At which pressure does the mean nearest-neighbour distance of Zn4GaCdOs2 (R-3m) come to 2.63 Å, within 0.01 Å? This is determined here by calculations with PBE, carried out in VASP 6.6.1. Only the settings 0, 4, 8 and 16 GPa were available for the runs.

A first calculation at 0 GPa returns 2.65 Å.

At this point the result is too high. It is known that pressure usually brings the atoms closer together. This points the search toward 8 GPa, where the value is 2.61 Å.

A linear estimate from the last two results places the target near 4.0 GPa, so the next run is at 4 GPa, the closest available setting. It yields 2.63 Å.

The value is close enough to the target, and the search ends after three runs.